This search goes through 12 crystals of three elements to find one whose formation energy is -2.873 eV/atom, within 0.100 eV/atom. Candidates are run one at a time with SevenNet-l3i5 in SevenNet. Each candidate's mean atomic mass is known in advance. The values are:

```
candidate  structure  mean atomic mass (u)
Sn2TeSe       P4/mmm                111.00
ZrSiO4        P2_1/c                 30.55
AlCoCu2         Cmmm                 53.25
LuTeF           R-3m                107.19
TaIn2Ni       I4/mmm                117.32
Mn2CdTe3       P-3m1                100.85
YScO3           C2/m                 36.37
Nb2VN3          C2/m                 46.46
ZrHfN2         P-6m2                 74.43
Ba3EuSi8        Cmmm                 65.72
ZrHfO4        I4_1/a                 55.62
In4SbP3         Amm2                 84.25
```

For crystals of three elements, earlier results suggest that the formation energy is mostly higher when the mean atomic mass is higher. The choice of candidates follows this trend. We start with AlCoCu2, which gives -0.090 eV/atom. Since the value is too high, we pick ZrSiO4, whose mean atomic mass is lower at 30.55 u. The calculation gives -2.815 eV/atom. That settles it after two runs: this crystal is the one we were looking for.